The task is to find, among 11 crystals of two elements, a crystal whose longitudinal speed of sound lies within 0.10 km/s of 8.01 km/s. Candidates are calculated one after the other with PET-OMat-S in UPET. The following table lists the mean nearest-neighbour distance of each candidate, taken from earlier calculations.

| candidate | structure | mean nearest-neighbour distance (Å) |
|---|---|---|
| W3Mo5 | Cmm2 | 2.7403 |
| Co2Cu | P2/m | 2.4711 |
| NbO2 | rutile | 2.0436 |
| GaN | P6_3/mmc | 1.9240 |
| Co4B3 | C2/c | 1.9600 |
| AlCu8 | I4/mmm | 2.5658 |
| MgTe | R3m | 2.8191 |
| Fe3Co | Immm | 2.4589 |
| Al2O3 | Fdd2 | 1.8241 |
| Cr7W | P2/m | 2.4619 |
| Al2Co | antifluorite | 2.4503 |

Since earlier results for crystals of two elements show that those with a larger mean nearest-neighbour distance mostly have a lower longitudinal speed of sound, the mean nearest-neighbour distance of each candidate offered a guide to where its longitudinal speed of sound would lie.

1. For the first candidate, W3Mo5, the calculated longitudinal speed of sound is 5.65 km/s.
2. The result is too low. Turning to a smaller mean nearest-neighbour distance, the next candidate is NbO2 (2.0436 Å), which gives 7.96 km/s.

This is the crystal sought, since its result meets the target of 8.01 km/s.